## Search over strain along [0001] under uniaxial stress for a target transverse strain of AlN (wurtzite)

The question is which strain along [0001] under uniaxial stress brings the transverse strain of AlN (wurtzite) to 0.46 % within 0.04 %. It is answered by runs with PBEsol in VASP 6.6.1. The available settings are limited to -2, -1, +1 and +2 %.

The first run is at +1 % and gives -0.20 %.
So far the value is too low. It is known that a crystal that is stretched in one direction usually shrinks across it. This points to -1 % as the next setting. The result is 0.22 %.
A straight line through the last two runs reaches the target near -2.1 %. The nearest available setting is -2 %, which gives 0.45 %.
This matches the target of 0.46 % within the tolerance. The search stops here.